### Tuning the volume per atom of HfTi2N3 (Immm) by strain along [100] under uniaxial stress

We ask at which strain along [100] under uniaxial stress the volume per atom of HfTi2N3 (Immm) reaches 10.468 Å³, within 0.010 Å³, and answer with PET-OMat-S calculations in UPET. Runs are available at -2.4, -1.2, 0, +1.2 and +2.4 % and at no other setting.

The first run, at +2.4 %, gives 10.529 Å³. The value so far is too high. Since stretching a crystal usually gives it more volume, the search moves to 0 %, which gives 10.404 Å³. A straight line through the two latest points meets the target near +1.2 %. At +1.2 %, the closest available setting, we obtain 10.467 Å³. The value is close enough to the target, so the search concludes after three runs.

We collect all runs in the following table, in the order in which they are made.

```
strain (%)  volume per atom (Å³)
2.4                       10.529
0                         10.404
1.2                       10.467
```